## Effect of biaxial strain in the (001) plane on the density of NiRuGe2 (P2_1/m)

Sought here is the biaxial strain in the (001) plane at which NiRuGe2 (P2_1/m) attains a density of 8.88 g/cm³, within 0.02 g/cm³, as calculated with PET-MAD-S 1.6 in UPET 0.3.1. For this search, the permitted settings are -2.4, -1.2, 0, +1.2 and +2.4 % and no others.

A first run at 0 % results in 9.00 g/cm³. Because stretching a crystal usually lowers its density, a value that is too high calls for a move toward +2.4 %. The run there gives 8.77 g/cm³. Drawing a straight line through the last two results puts the target near +1.3 %, so the next run is at +1.2 %. It gives 8.89 g/cm³. This lies within the tolerance, and the search ends here.